### Matching a wanted elastic constant C44 within crystals with the Heusler structure

To find which of 12 crystals with the Heusler structure reaches an elastic constant C44 of 65 GPa within 3 GPa, the candidates are calculated in turn with PET-MAD-S 1.6 in UPET 0.3.1.

The following table gives the mean nearest-neighbour distance of the candidates, as obtained in earlier calculations.

| candidate | mean nearest-neighbour distance (Å) |
|---|---|
| ScAg2Au | 2.8623 |
| LaZnHg2 | 3.1241 |
| TiNbMo2 | 2.7778 |
| LiAlAg2 | 2.7244 |
| LiIn2Bi | 3.2584 |
| CuAg2Sn | 2.8328 |
| Ca2AgSb | 3.2663 |
| Mg2AgSb | 3.0102 |
| CuPt2Pb | 2.7796 |
| LiGaAg2 | 2.7294 |
| NbAlRu2 | 2.6665 |
| Li2AlIn | 2.8194 |

Previous results for crystals with the Heusler structure point to a common trend, in which candidates with a larger mean nearest-neighbour distance mostly have a lower elastic constant C44. This trend is used to pick the next candidate. For the first candidate, CuAg2Sn, the calculation gives 36 GPa. To bring the value up, the next candidate should have a smaller mean nearest-neighbour distance. The choice is NbAlRu2, at 2.6665 Å, which gives 104 GPa. By a straight line through the two latest results, the target lies near a mean nearest-neighbour distance of 2.7619 Å. So next is TiNbMo2, at 2.7778 Å: 34 GPa. The last two results, joined by a straight line, meet the target at a mean nearest-neighbour distance of about 2.7285 Å. Of the remaining crystals, LiGaAg2 (2.7294 Å) is closest. It gives 55 GPa. From the last two points, a straight line predicts a mean nearest-neighbour distance of roughly 2.7064 Å. The nearest remaining crystal is LiAlAg2, with 2.7244 Å. It yields 62 GPa. This value matches 65 GPa within the tolerance, so this crystal is the one that was looked for.